For YScN2 (P4/mmm), the ionisation energy depends on the thickness of a film with (110) faces. The search seeks an ionisation energy of 3.208 eV, within 0.020 eV. The calculations use VASP 6.6.1 with PBE. Runs can be made at 4.7, 7.1, 9.5 and 11.8 Å only.

A first calculation at 4.7 Å yields 2.843 eV. A result that is too low at an extreme setting leaves settings on one side only. The search therefore continued with 7.1 Å. This run gave 3.150 eV. The last run came closer without reaching the target. The search continues to 9.5 Å. This yields 3.151 eV. The step went in the right direction but fell short. At 11.8 Å, further along, the value is 3.210 eV. The value is within the tolerance of the target, so the search stopped.